**Screening crystals that contain silicon by density**

We look for a crystal with a density of 3.5 g/cm³, give or take 0.2 g/cm³, among 13 crystals that contain silicon. Each candidate is calculated in turn with revPBE in SIESTA.

We start from the known mean atomic mass of each candidate, listed here.

<table>
<tr><th>candidate</th><th>structure</th><th>mean atomic mass (u)</th></tr>
<tr><td>TiCoSi</td><td>P-62m</td><td>44.96</td></tr>
<tr><td>SiSn</td><td>rock salt</td><td>73.40</td></tr>
<tr><td>Si2GeO6</td><td>C222</td><td>24.98</td></tr>
<tr><td>TiTaSiGe</td><td>Cm</td><td>82.38</td></tr>
<tr><td>NiPt3Si4</td><td>Pm</td><td>94.53</td></tr>
<tr><td>NiIrRuSi6</td><td>Imm2</td><td>57.83</td></tr>
<tr><td>RuSi2</td><td>fluorite</td><td>52.41</td></tr>
<tr><td>CoNi2Si6</td><td>P-3m1</td><td>38.31</td></tr>
<tr><td>ZrV3Si2Ge2</td><td>Pm</td><td>55.69</td></tr>
<tr><td>Si2CO6</td><td>C2</td><td>18.24</td></tr>
<tr><td>Pd4Si3Ge</td><td>Pm</td><td>72.82</td></tr>
<tr><td>Ru4Si3Ge</td><td>R3</td><td>70.15</td></tr>
<tr><td>YRu3Si2</td><td>P6/mmm</td><td>74.71</td></tr>
</table>

In crystals that contain silicon, as earlier results show, the density is mostly higher when the mean atomic mass is higher. This served as our guide in the search. First we calculate TiTaSiGe and obtain 8.4 g/cm³. The result is above the target. We therefore pick CoNi2Si6, whose mean atomic mass is lower at 38.31 u, and obtain 4.7 g/cm³. A straight-line estimate through the latest two results gives a mean atomic mass of about 24.02 u. Of the candidates not yet calculated, Si2GeO6 lies nearest, at 24.98 u, and yields 2.8 g/cm³. After three runs, the search ends without a match. The results so far and the rule that guided the search both point to a wanted crystal with a mean atomic mass between 24.98 u and 38.31 u, but none of the candidates not yet tried falls in that range. The closest result was that of Si2GeO6, at 2.8 g/cm³.